**Setting the volume per atom of Co2NiSi6 (Immm): a search over strain along [001] under uniaxial stress**

Calculations with PBEsol in VASP 6.6.1 determine the strain along [001] under uniaxial stress at which Co2NiSi6 (Immm) has a volume per atom of 12.616 Å³, to within 0.004 Å³. Runs are available only at 0, +0.5, +1 and +1.5 %.

The search begins at 0 %, with a result of 12.588 Å³.

The value is too low. Since stretching a crystal usually gives it more volume, the next setting is +1 %, which gives 12.641 Å³.

By a linear estimate the target lies at about +0.53 %. The next run is at the nearest available setting, +0.5 %: 12.615 Å³.

This meets the target of 12.616 Å³ within tolerance, so no further runs are needed.